Runs with PBEsol in the unnamed plane-wave code are used to find the biaxial strain in the (001) plane at which the maximum zone-centre phonon frequency without LO shift of TiPtSi (Pnma) equals 459.2 cm⁻¹ within 1.0 cm⁻¹. Calculations are available only at the following settings: -4.5, -3, -1.5 and 0 %.

The first run, at 0 %, gives 450.6 cm⁻¹. Starting at an extreme setting gave a value below the target. The remaining candidates therefore all lie on one side, and -1.5 % is tried next. The result is 458.7 cm⁻¹. The result is close enough to the target of 459.2 cm⁻¹, and the search stops here.